Search over biaxial strain in the (001) plane for the wanted volume per atom of MnCoNi6 (P4/mmm)

This part of the work searches over biaxial strain in the (001) plane for MnCoNi6 (P4/mmm) until its volume per atom matches 10.557 Å³ to within 0.010 Å³, using PBEsol calculations in VASP 6.6.1. For now, the set of settings we can run is limited to -1.6, -0.8, 0, +0.8 and +1.6 %.

Starting from 0 %, we get 10.634 Å³. Our current value is too high, and stretching a crystal usually gives it more volume. That tells us which side to search, so the next setting was -0.8 %, giving 10.558 Å³. We are now within the tolerance of the target, so no further runs are needed. In total the search took two runs.